# Finding the share of In replaced by B that gives InAs (zinc blende) a chosen lattice parameter a

Runs with LDA in CP2K 2026.2 are used to find the share of In replaced by B that brings the lattice parameter a of InAs (zinc blende) to 5.89 Å, within 0.01 Å. Calculations are available only at 0, 3.7, 6.25 and 12.5 %.

At 3.7 %, the first run gives 6.00 Å. The result lies above the target, and one run cannot tell which way to move. Trying 12.5 % gives 5.89 Å. This meets the target of 5.89 Å within the tolerance after two runs.